## GeAs2Te2S2 (Cm): the pressure required for a specified density

We searched for the pressure that brought the density of GeAs2Te2S2 (Cm) to 5.658 g/cm³, within 0.050 g/cm³, using PBEsol calculations performed with VASP. The grid of settings comprised 0, 2, 4 and 6 GPa only.

The search began at 0 GPa, where the value was 5.035 g/cm³.
The result was too low. It is known that pressure raises the density. The search therefore moved to 2 GPa, and this run gave 5.378 g/cm³.
The straight line through the previous two runs crossed the target at about 3.6 GPa. At 4 GPa, the setting nearest to this, the value was 5.627 g/cm³.
This was within the tolerance, and the search ended.